The aim of this series is to determine at which biaxial strain in the (001) plane the minimum direct gap of GaInP2 (P-4m2) reaches 0.71 eV, within 0.01 eV. Calculations with LDA in Quantum ESPRESSO are used to answer this. The geometries were not relaxed in the present calculations. They had been relaxed earlier with PBEsol. The runs are restricted to -2.4, -1.2, 0, +1.2 and +2.4 %, and no other settings are available.

The initial run was made at 0 % and produced 0.77 eV.

As the value is too high and the direction of the dependence is not yet known, a second run followed at +1.2 %, with the result 0.72 eV. This lies within the tolerance of the target, and the search is concluded after two runs.